We want the volume per atom of TiCu2PbO4 (I-4m2) to be 12.4 Å³, within 0.1 Å³. The question is which pressure gives this. Calculations with PET-OMat-S in UPET answer it. A calculation is possible at 0, 5, 10 and 20 GPa, but at no other setting.

The first run is at 20 GPa. It gives 11.6 Å³. We have a value that is too low. It is known that pressure lowers the volume per atom. This points to 5 GPa as the next setting. That run gives 12.7 Å³.

A linear estimate from the last two runs gives about 9.1 GPa. The nearest available setting is 10 GPa. There we get 12.3 Å³. This value is close enough to the target of 12.4 Å³. The search stops here.

All runs so far are collected in the following table, in order.

| pressure (GPa) | volume per atom (Å³) |
|---|---|
| 20 | 11.6 |
| 5 | 12.7 |
| 10 | 12.3 |